Search over share of Br replaced by Cl for a chosen maximum zone-centre vibration frequency of Cd3Br4F2 (I4/mmm)

The task is to find the share of Br replaced by Cl at which the maximum zone-centre vibration frequency of Cd3Br4F2 (I4/mmm) reaches 487 cm⁻¹, within 1 cm⁻¹. Calculations with PBEsol in the unnamed code answer this. Calculations are available only at 0, 25, 50, 75 and 100 %.

A first calculation at 0 % yields 474 cm⁻¹. A value that is too low came from the first run. That run used a setting at the end of the range. The remaining candidates all lie on one side. 50 % comes next. The result is 481 cm⁻¹.

By a straight line through the last two results, the target lies at about 93 %. Of the available settings, 100 % is nearest. It yields 487 cm⁻¹. This is within the tolerance. The search ends here.